We look for the pressure at which the lattice parameter c of KNbO3 (R3m) reaches 6.914 Å, within 0.005 Å, using PBEsol in the unnamed code. Runs can only be done at 0, 2, 4 and 6 GPa.

We start at 6 GPa and obtain 6.854 Å.

The value so far is too low. Since pressure usually shortens the lattice parameters, the next run uses 2 GPa, which gives 6.913 Å. This lies within the tolerance of the target, so the search ends after two runs.